Target: a volume per atom of 15.70 Å³ (tolerance 0.20 Å³) among 9 crystals of space group P2/m that contain ruthenium. I run r2SCAN in VASP 6.6.1 on one candidate after another.

Known mean atomic mass of each candidate:

```
candidate   mean atomic mass (u)
Ti3Nb2Ru5                   83.5
RuW3                       163.1
TaNb4Ru5                   105.8
Al2RhRu                     64.5
ZrHfRu2N4                   66.0
CoIr2RuSi8                  64.1
Zr6HfRuN8                   58.7
NiIrRu2Si8                  56.5
HfTiRu2O8                   46.4
```

For crystals of space group P2/m that contain ruthenium, earlier results suggest that the volume per atom is mostly larger where the mean atomic mass is higher. I pick candidates on that basis.

I begin with Zr6HfRuN8 and get 11.73 Å³.

Below target, so I go to TaNb4Ru5, with a higher mean atomic mass of 105.8 u, and get 15.80 Å³.

This is the crystal sought. Search finished after two runs.